### Finding a crystal with a set elastic constant C11 among crystals of four elements

Which of 8 crystals of four elements has an elastic constant C11 of 159.7 GPa, within 6.0 GPa? Candidates are calculated one at a time, using PET-OMat-S in UPET 0.3.1.

The table lists the volume per atom for each candidate. The values come from earlier calculations.

```
candidate            volume per atom (Å³)
Ti2FeRuO6 (R3)                       10.6
Ti3Al3RhRu5 (P4mm)                   14.1
CoAg2SiTe4 (I-4)                     29.7
K3BaSe2I (P4/mmm)                    44.3
ZnFe2HgSb4 (P-3m1)                   20.8
Ba2HfSe2S2 (I4/mmm)                  29.3
LuMnIn2Ni4 (R-3m)                    15.2
KNaNbSe2 (P3m1)                      27.4
```

The choice is guided by earlier results for crystals of four elements. There, a larger volume per atom usually means a lower elastic constant C11.

The search starts with Ti3Al3RhRu5. The result is 343.2 GPa. The result exceeds the target. So the search moves to a larger volume per atom, picking CoAg2SiTe4 (29.7 Å³). The result is 55.3 GPa. Fitting a straight line to the last two points gives a volume per atom of about 24.0 Å³. ZnFe2HgSb4, at 20.8 Å³, is the nearest match left. It yields 123.8 GPa. A straight line through the last two results puts the target at a volume per atom of about 16.1 Å³. Of the remaining candidates, LuMnIn2Ni4 comes nearest, at 15.2 Å³. It gives 192.7 GPa. The target of 159.7 GPa was not reached. The results point to a volume per atom between 15.2 Å³ and 20.8 Å³ for the wanted crystal. This follows from the rule that guided the search. No untried candidate has a volume per atom in that window. The best result was 192.7 GPa, for LuMnIn2Ni4.